We searched for the pressure at which the mean nearest-neighbour distance of Zn3Sb2 (Pn-3m) equals 2.6891 Å to within 0.0040 Å. All runs used SevenNet-0 as implemented in SevenNet. No setting other than 0, 1.5, 3 and 4.5 GPa is accessible to the calculations.

At 0 GPa, the first calculation gave 2.7635 Å. So far the result is too high. It is known that pressure usually brings the atoms closer together. The search therefore moves to 3 GPa. There the value is 2.7108 Å.

The last two runs define a straight line that meets the target at roughly 4.2 GPa. The nearest setting we could use was 4.5 GPa, and it gave 2.6896 Å. This meets the tolerance. In total, the search required three runs.